Adjusting biaxial strain in the (010) plane to set the maximum zone-centre phonon frequency without LO shift of BN (Fmm2)

Target: maximum zone-centre phonon frequency without LO shift of BN (Fmm2) equal to 1170 cm⁻¹, tolerance 9 cm⁻¹. Variable: biaxial strain in the (010) plane. Method: GFN1-xTB. Program: tblite. Runs are available only at the following settings: -1.5, -0.75, 0, +0.75 and +1.5 %.

First run: setting 0 %, result 1255 cm⁻¹. The value is too high, and the direction of change is not yet known. A second run at +0.75 % gives 1211 cm⁻¹. A straight line through the last two runs reaches the target at about +1.45 %. The nearest available setting is +1.5 %, which gives 1168 cm⁻¹. This meets the target within the tolerance, which concludes the search.